The share of Ag replaced by Cu that gives Ag (fcc) a chosen shear modulus

The target is a shear modulus of 42.0 GPa for Ag (fcc), within 0.6 GPa. The setting to vary is share of Ag replaced by Cu. Each run uses PBEsol in the unnamed plane-wave code. The settings at which a calculation may be performed are restricted to 0, 25, 62.5 and 100 %.

Start at 25 %. The result is 43.3 GPa. Too high so far. One point cannot show the trend. The next run is at 100 %, and it gives 55.5 GPa.

The last change moved away from the target. The next run goes the other way, to 0 %. It yields 41.9 GPa. The target is 42.0 GPa, and this is within the tolerance. We stop here. An interpolation between the runs gives a setting of about 1.8 % for exactly 42.0 GPa.

Below is a summary of all runs. They follow the order in which they were carried out.

| share replaced (%) | shear modulus (GPa) |
|---|---|
| 25 | 43.3 |
| 100 | 55.5 |
| 0 | 41.9 |